Using SevenNet-l3i5 in SevenNet 0.13.0, I calculate the maximum zone-centre phonon frequency without LO shift of one candidate at a time until one of 11 crystals that contain lanthanum reaches 548.35 cm⁻¹, within 20.00 cm⁻¹.

For each candidate, the bulk modulus is known from earlier calculations and is given here.

| candidate | structure | bulk modulus (GPa) |
|---|---|---|
| LaGaAu2O4 | C2/m | 99.9 |
| La2YScO6 | Pm | 49.7 |
| LaScAlBiO6 | R3 | 136.9 |
| La2ZnSiO6 | P4/mmm | 182.0 |
| La2Mn2O7 | Fd-3m | 168.8 |
| LaYAl2O6 | P-3m1 | 155.2 |
| La3InO | Pm-3m | 63.7 |
| La3AlO6 | Amm2 | 125.1 |
| Na3CaLaSe4 | P-43m | 36.6 |
| La3Al2RuO9 | P4/mmm | 187.4 |
| LaTi2TaO8 | I-4m2 | 154.8 |

I choose the next candidate using a trend from earlier results: in crystals that contain lanthanum, a higher bulk modulus mostly comes with a higher maximum zone-centre phonon frequency without LO shift.

I start with La3InO, whose maximum zone-centre phonon frequency without LO shift comes out as 260.91 cm⁻¹. The value falls short of the target, so I move to La3AlO6, whose bulk modulus of 125.1 GPa is higher. The calculation gives 552.25 cm⁻¹. With this crystal I have found the one with 548.35 cm⁻¹, after two runs in all.